## A target band gap among crystals of space group R3m

The task is to find, among 11 crystals of space group R3m, a crystal whose band gap is 0.47 eV to within 0.10 eV. Candidates are computed one by one with PBEsol in CP2K. For each candidate the mean atomic mass is known in advance, as shown in the following table.

```
candidate   mean atomic mass (u)
ScInN2                     46.95
TaVSiC                     68.00
KAsCO                      35.51
Al2CS                      24.51
GePb2C                    124.76
ScAlN2                     24.99
SrHfNi2Sb2                104.50
HfC                        95.25
CaTiO3                     27.19
CsBrO3                     52.16
ZnCd4Te5                  115.30
```

Among crystals of space group R3m, a higher mean atomic mass has mostly gone together with a smaller band gap in earlier results, and we use this to choose.

Our first choice is Al2CS. Its band gap is 0.78 eV. To bring the value down, we pick KAsCO, whose mean atomic mass of 35.51 u is higher. This yields 2.68 eV. Here the rule of thumb fails, since KAsCO moves the result away from the target. We bear in mind that the mean atomic mass is not all that counts and continue. To bring the value down, we pick HfC, whose mean atomic mass of 95.25 u is higher. This yields 0.53 eV. This result is within the tolerance of the target value, so the search stops, having needed three runs.